Locating the biaxial strain in the (0001) plane at which CrAgTeSe (R3m) reaches the wanted in-plane stress

Task for CrAgTeSe (R3m): tune the biaxial strain in the (0001) plane until the in-plane stress hits −0.8 GPa, within 0.2 GPa. All runs use PBEsol in GPAW. The only settings we can calculate are -3, -1.5, +1.5 and +3 %.

First run at +1.5 %: 1.1 GPa. The current value is too high. Because more stretching needs more tensile stress, the search continues with −3 % and gets −1.4 GPa.

A straight line through the last two runs reaches the target at about −1.9 %. The nearest available setting is −1.5 %, and it gives −0.9 GPa. This meets the target of −0.8 GPa, so no further runs are needed.